**Zr2Fe2AsI (R3m): finding the pressure that gives the wanted lattice parameter a**

For Zr2Fe2AsI (R3m), at which pressure does the lattice parameter a come to 4.132 Å within 0.007 Å? This is settled by MACE-MPA-0 calculations in MACE. The set-up allows 0, 2.5, 5 and 10 GPa only, so any answer has to come from one of these.

A first calculation at 0 GPa comes out at 4.195 Å. Current result too high. Physically, pressure usually shortens the lattice parameters. That points towards 5 GPa, which returns 4.152 Å. That step helped but fell short, and the next run goes on to 10 GPa. Result: 4.117 Å. Search ends without a match. The target of 4.132 Å falls between the results for 5 GPa and 10 GPa, adjacent settings, and both miss by more than the tolerance. Best available: 10 GPa, giving 4.117 Å. Linear interpolation puts the target at roughly 7.9 GPa.